Dependence of the electron affinity of MgO (rock salt) on the thickness of a film with (001) faces

The aim is to find the thickness of a film with (001) faces at which the electron affinity of MgO (rock salt) reaches 1.423 eV, within 0.008 eV. Calculations with HSEsol in VASP are used to answer this. All structures had first been relaxed using PBE, and these calculations start from the relaxed geometries. Calculations are available only at the settings 4.2, 8.5, 12.7 and 17 Å.

Starting at 4.2 Å, the calculation produces 1.709 eV.

First run: extreme setting, value too high. Only the settings on one side remain, so 12.7 Å comes next. Result: 1.444 eV.

The last run came closer but fell short, so the setting is moved further, to 17 Å. This gives 1.423 eV.

Since this value is within the tolerance of the target value, no further runs are needed.

The table below lists all runs described above, in the order in which they were carried out.

| thickness (Å) | electron affinity (eV) |
|---|---|
| 4.2 | 1.709 |
| 12.7 | 1.444 |
| 17 | 1.423 |